# Searching crystals of space group P3m1 for a target maximum zone-centre phonon frequency without LO shift

I look for a maximum zone-centre phonon frequency without LO shift of 484 cm⁻¹, within 10 cm⁻¹, among 13 crystals of space group P3m1. Each candidate is calculated separately with PBE in CP2K 2026.2.

From previous calculations, the candidates have the following volumes per atom:

| candidate | volume per atom (Å³) |
|---|---|
| SiSnC2 | 13.50 |
| ReWMoSe9 | 31.10 |
| GeSn2C | 23.09 |
| AlIn2SbAs2 | 29.92 |
| SiSn2Pb | 33.72 |
| AlGaInSb3 | 32.48 |
| SiGe4Sn | 25.33 |
| HgZnTe2 | 33.58 |
| GaInSbAs | 30.12 |
| In2AsP | 28.26 |
| AlIn2AsP2 | 25.60 |
| AlGaSbP | 25.56 |
| GeSnPbC | 23.59 |

My choice follows earlier results for crystals of space group P3m1, in which the maximum zone-centre phonon frequency without LO shift is mostly lower where the volume per atom is larger.

Starting with GaInSbAs: 233 cm⁻¹. Too low a result was obtained, and the next candidate, GeSn2C, was picked for its smaller volume per atom of 23.09 Å³. Its result is 489 cm⁻¹. So this is the one, and I stop here.